For CrW4 (R-3m), the biaxial strain in the (11-20) plane is varied until the volume per atom is within 0.030 Å³ of 14.804 Å³. All runs use PBE in VASP 6.6.1. Calculations are available only at -3, -2, -1 and 0 %.

Starting value: 15.356 Å³ at 0 %. Value so far: too high. Physically, stretching a crystal usually gives it more volume. The search therefore moves to -2 %, with the result 15.000 Å³. The last two runs, joined by a straight line, give an estimate of -3.1 %. At -3 %, the nearest setting available, the result is 14.821 Å³. This is within the tolerance, and the search ends.

Table of runs, in the order performed:

| strain (%) | volume per atom (Å³) |
|---|---|
| 0 | 15.356 |
| -2 | 15.000 |
| -3 | 14.821 |